I looked for the biaxial strain in the (001) plane that brings the volume per atom of Al2CoNi (Cmmm) to 11.94 Å³, within 0.01 Å³, using PET-OMat-S in UPET. Runs are limited to -0.5, 0, +0.5 and +1 %, and no other settings are available.

The first run, at 0 %, gives 11.84 Å³.

The current value is too low, and stretching a crystal usually gives it more volume. That makes +1 % the sensible next step. It gave 11.94 Å³. This one is inside the tolerance, which ends the search.